For CdPb4Te5 (C2/m), we search for the pressure that gives a lattice parameter b of 4.4285 Å within 0.0090 Å. The runs use PET-OMat-S in UPET. Calculations are available only at 0, 1.5, 3, 4.5 and 6 GPa.

A first run at 0 GPa yields 4.5807 Å. The current result is too high. It is known that pressure usually shortens the lattice parameters. The search therefore moves to 3 GPa, which gives 4.4756 Å. The last two runs suggest, by a straight line, about 4.3 GPa. The closest setting we can use is 4.5 GPa. It yields 4.4323 Å. The result lies within the tolerance. The search ends after three runs.